**Finding the pressure at which Pd2Si (Pnnm) reaches a wanted volume per atom**

I search for the pressure at which the volume per atom of Pd2Si (Pnnm) comes to 12.89 Å³, accepting a deviation of 0.10 Å³. Each run is a PET-MAD-S 1.6 calculation in UPET 0.3.1. The settings available to me are 0, 5, 10 and 15 GPa, and nothing in between.

My first calculation is at 0 GPa, and the result is 14.84 Å³. 10 GPa is the next setting I try, because the value is too high and pressure lowers the volume per atom. It yields 13.80 Å³. The straight line through the last two runs crosses the target at about 18.8 GPa. I therefore calculate at 15 GPa, the nearest setting, which yields 12.91 Å³. The result lies within the tolerance, and I end the search.